Selecting a crystal from crystals that contain indium by its mean nearest-neighbour distance

The task is to identify, among 10 crystals that contain indium, a crystal whose mean nearest-neighbour distance equals 2.36 Å within 0.04 Å. Calculations are performed with LDA in VASP 6.6.1 for one candidate at a time. To guide the search, we use the mean atomic mass, which is known for each candidate and is shown below.

```json
[
  {"candidate": "NbVIn2O8 (P2)", "mean atomic mass (u)": 42},
  {"candidate": "LiInO (P4/mmm)", "mean atomic mass (u)": 46},
  {"candidate": "Al3InO6 (R3)", "mean atomic mass (u)": 29},
  {"candidate": "AlInAs2 (P-4m2)", "mean atomic mass (u)": 73},
  {"candidate": "GaIn4CuO8 (F-43m)", "mean atomic mass (u)": 51},
  {"candidate": "ScInSi2O7 (C2)", "mean atomic mass (u)": 30},
  {"candidate": "Al5InSb6 (P31m)", "mean atomic mass (u)": 82},
  {"candidate": "InPd12Pb3 (Im-3m)", "mean atomic mass (u)": 126},
  {"candidate": "LiIn2Ir (Heusler)", "mean atomic mass (u)": 107},
  {"candidate": "In5SbAs2P2 (Imm2)", "mean atomic mass (u)": 91}
]
```

In earlier results for crystals that contain indium, those with a higher mean atomic mass have mostly shown a larger mean nearest-neighbour distance too, and the selection of candidates relies on this.

1. We begin with InPd12Pb3, and the calculation gives 2.80 Å.
2. Since the result lies above the target, we turn to a crystal with a lower mean atomic mass, namely In5SbAs2P2 at 91 u. It gives 2.60 Å.
3. From the last two results on a straight line, the target lies at about 49 u in mean atomic mass. The run on GaIn4CuO8 (51 u) gives 2.02 Å.
4. The straight line through the last two results hits the target near 74 u in mean atomic mass. Of the crystals left, AlInAs2 is nearest, with 73 u. It comes out at 2.49 Å.

With the target set at 2.36 Å, the computed values and the rule behind the search indicate that the crystal sought should have a mean atomic mass somewhere between 51 u and 73 u. None of the untried candidates lies in that range, so the search ends after four runs. The result that came nearest was 2.49 Å, obtained for AlInAs2.